GaN (zinc blende): band gap against strain along [001] under uniaxial stress

Search over strain along [001] under uniaxial stress for GaN (zinc blende). Goal: band gap = 1.411 eV within 0.007 eV. Runs: PBEsol, FLEUR MaX-R8.1. Input structures: relaxed with PBE. Runs are available only at 0, +0.8, +1.6 and +2.4 %.

At 0 %: 1.502 eV.
Result of the first run is above the target. That run already sat at the limit of the range, so the search can only move one way. +0.8 % gives 1.469 eV.
From a linear fit to the last two runs, target near +2.21 %. Closest setting +2.4 % gives 1.397 eV.
Since the target falls between +0.8 % and +2.4 %, the next run is at +1.6 %. It gives 1.434 eV.
Result: no setting qualifies. Closest is +2.4 % with 1.397 eV. The target of 1.411 eV lies between the values for +1.6 % and +2.4 %, two neighbouring settings, and interpolating linearly between them places it at about +2.10 %.